### Crystals that contain tin with a chosen volume per atom

Here we look for a crystal among 11 crystals that contain tin with a volume per atom of 25.2 Å³, within 0.6 Å³, calculating the volume per atom with r2SCAN in the unnamed code candidate by candidate.

The table below gives the known mean atomic mass for each candidate.

```
candidate    structure  mean atomic mass (u)
TiSi2SnO8         Cmmm                    29
SiGe3SnPb2C       Amm2                    99
TiMnCo4Sn2      P4/mmm                    72
MgSnO2            Imma                    44
Ba3Sn2Te7       I4/mmm                   129
KLaSn2O6          Pmm2                    51
AuSn            P2_1/m                   158
Mg2SiSnN4          I-4                    31
LaNiSnH2      P6_3/mmc                    64
BaAl2SnO6       P4/mmm                    41
SiGe2Sn           Pmm2                    73
```

Among crystals that contain tin, a higher mean atomic mass has mostly gone with a larger volume per atom in earlier results. That is a useful guide for picking the next candidate. Starting with BaAl2SnO6, the calculation gives 10.7 Å³. To bring the value up, a crystal with a higher mean atomic mass is needed. Ba3Sn2Te7, with a mean atomic mass of 129 u, gives 38.2 Å³. Drawing a straight line through the two latest results, the target should lie near a mean atomic mass of 87 u. The closest remaining candidate is SiGe3SnPb2C (99 u), which yields 24.7 Å³. This crystal is within the tolerance, and the search is complete.